Which of 10 films that contain indium has an ionisation energy of 6.034 eV, within 0.060 eV? This is answered by calculating the ionisation energy of one candidate at a time, with HSE06 in the unnamed code. The crystal structures had been relaxed with PBEsol before these calculations were made. For each candidate, the band gap is already known from previous calculations. These values are listed below.

| candidate | crystal structure | film | band gap (eV) |
|---|---|---|---|
| Li2ScInO4(100) | I-4m2 | 6.4 Å | 3.911 |
| Sc2InN3(10-10) | P-3m1 | 11.2 Å | 0.818 |
| Al3In2P5(100) | Imm2 | 8.0 Å | 2.177 |
| ZrInAgTe3(010) | P2_1/m | 4.1 Å | 1.621 |
| ScIn2Cu3O6(010) | C2/m | 9.8 Å | 1.781 |
| Sc3GaIn2N6(010) | C2/m | 9.6 Å | 1.638 |
| In6PN5(10-10) | P31m | 5.5 Å | 1.475 |
| GaIn3AsN3(11-20) | P3m1 | 7.1 Å | 0.206 |
| In2CuAgS4(100) | I-4 | 14.0 Å | 1.749 |
| In2AsP(11-20) | R3m | 10.6 Å | 1.531 |

Earlier results for films that contain indium show that those with a larger band gap mostly have a higher ionisation energy. This guides the choice of candidates.

The search starts with ZrInAgTe3(010), whose ionisation energy turns out to be 5.716 eV. Too low, so the next choice is Al3In2P5(100), whose band gap is larger (2.177 eV). The result is 6.086 eV. This crystal fits the search, and no further candidates are needed.